This part of the report searches 11 crystals of space group Cm for one with a band gap of 1.784 eV, within 0.090 eV, and the band gap of each candidate is calculated in turn with LAK in VASP.

From earlier calculations, the mean nearest-neighbour distance is available for every candidate, as shown in the following table.

```
candidate   mean nearest-neighbour distance (Å)
Al4As3P                                    2.43
AlGaIn4As6                                 2.60
TiCrCN                                     2.12
Ga4As3P                                    2.45
AlGa3Sb4                                   2.71
In4As3P                                    2.64
Al3GaSb3As                                 2.60
In2SbAs                                    2.75
YScIn2N4                                   2.32
ScAl3N4                                    1.91
NbWSi3Ge                                   2.65
```

Earlier results for crystals of space group Cm show that those with a larger mean nearest-neighbour distance mostly have a smaller band gap, and this trend was used to guide the choice of candidates.

1. The search begins with Ga4As3P, for which the calculation gives 1.302 eV.
2. The value is below the target, so the search moves to a candidate with a smaller mean nearest-neighbour distance. This is YScIn2N4, whose mean nearest-neighbour distance is 2.32 Å, and it gives 1.785 eV.

Since this result lies within the tolerance, this crystal is the one being looked for, and the search was complete after two runs.